**Progress on adjusting pressure to bring the lattice parameter a of Ta2C (CdI2 type) to a target value**

For Ta2C (CdI2 type), the task is to tune the pressure until the lattice parameter a is 3.105 Å, within 0.002 Å. Each setting is calculated with MACE-MPA-0 in MACE 0.3.16. Only the settings 0, 3, 6 and 9 GPa are available for runs.

The search begins at 0 GPa, with a result of 3.128 Å.

Our current value was too high. Physics helps here: pressure usually shortens the lattice parameters. That fixes the side of the next setting, 6 GPa, and the run there gave 3.106 Å. This result is inside the tolerance, so the search is complete.